**Selection among crystals that contain silicon by estimated Vickers hardness**

The search covers 11 crystals that contain silicon. Target: an estimated Vickers hardness of 6.4 GPa, tolerance 0.2 GPa. Each candidate is calculated separately with r2SCAN in VASP. Mean nearest-neighbour distance for each candidate, from earlier calculations:

| candidate | mean nearest-neighbour distance (Å) |
|---|---|
| SiSn (P3m1) | 2.5316 |
| Si5Ge (P3m1) | 2.3600 |
| Si3Ge5 (P-43m) | 2.4095 |
| Si5C (P3m1) | 2.1293 |
| SiGe (Pmma) | 2.3871 |
| Si3Sn (Fmm2) | 2.4181 |
| SiGe (P-3m1) | 2.3961 |
| SiGe3 (P-4m2) | 2.4221 |
| SiGe (P3m1) | 2.3933 |
| Si13Sn (R3) | 2.3650 |
| Si5GeSn2 (Amm2) | 2.4248 |

For crystals that contain silicon, earlier results show that those with a larger mean nearest-neighbour distance mostly have a lower estimated Vickers hardness. The next candidate is chosen on this basis.

First run: SiGe (P-3m1), giving 9.5 GPa. The last value is too high. Moving to a larger mean nearest-neighbour distance, the next candidate is SiSn, with 2.5316 Å. It gives 6.3 GPa. With 6.3 GPa, SiSn meets the target of 6.4 GPa.